# Screening gallium-doped crystals for a given maximum gap near the Fermi level

This section describes how I searched 11 gallium-doped crystals for a maximum gap near the Fermi level of 2.726 eV (within 0.090 eV), computing the maximum gap near the Fermi level for each candidate in turn with r2SCAN in the unnamed code. From earlier calculations, I have the following values of distance to the site's neighbours for the candidates.

| candidate | crystal structure | defect | mean distance to neighbours (Å) |
|---|---|---|---|
| Mg2InAgTe4 | I-42m | Ga-doped, cell of 32 atoms | 2.65 |
| Y2C3N6 | C2/m | Ga-doped, cell of 33 atoms | 1.72 |
| In2S3 | R-3c | Ga-doped, cell of 30 atoms | 2.51 |
| MgSnAsP | I2_12_12_1 | Ga-doped, cell of 32 atoms | 2.43 |
| Cd2AsP3 | C2 | Ga-doped, cell of 24 atoms | 2.58 |
| ZnCdSeS | R3m | Ga-doped, cell of 32 atoms | 2.47 |
| Si3Ge5Sn2 | C2 | Ga-doped, cell of 30 atoms | 2.45 |
| TiNiO3 | R-3 | Ga-doped, cell of 40 atoms | 2.01 |
| MgZn5S6 | Cm | Ga-doped, cell of 36 atoms | 2.45 |
| CaTiGeO5 | C2/c | Ga-doped, cell of 32 atoms | 1.83 |
| Cd4Te3Se | Pm | Ga-doped, cell of 32 atoms | 2.70 |

Earlier results for gallium-doped crystals show that those with a larger distance to the site's neighbours mostly have a smaller maximum gap near the Fermi level. I used this to guide the choice of the next candidate. Starting with Ga-doped In2S3, I obtain 0.956 eV. To raise the result, I turned to Ga-doped Y2C3N6, which has a smaller distance to the site's neighbours of 1.72 Å. Its result is 2.752 eV. With this result, the crystal meets the target value 2.726 eV, and no further candidates were needed.